## Finding the biaxial strain in the (001) plane that gives MgGeO3 (C2/m) a chosen band gap

The task is to find the biaxial strain in the (001) plane at which the band gap of MgGeO3 (C2/m) reaches 2.45 eV, within 0.02 eV. Calculations with PBEsol in VASP answer it. Settings are fixed in advance. They are -3, -1.5, 0, +1.5 and +3 %, and runs are possible at these only.

First run: at 0 %, the value is 2.64 eV. The value is above the target. One run does not show which way to go. So a second run is made at -3 %, giving 2.86 eV. The last two runs define a straight line. It meets the target near +2.6 %. The run is made at +3 %, the nearest setting, and gives 2.46 eV. The result meets the target of 2.45 eV within the tolerance. The search stops after three runs.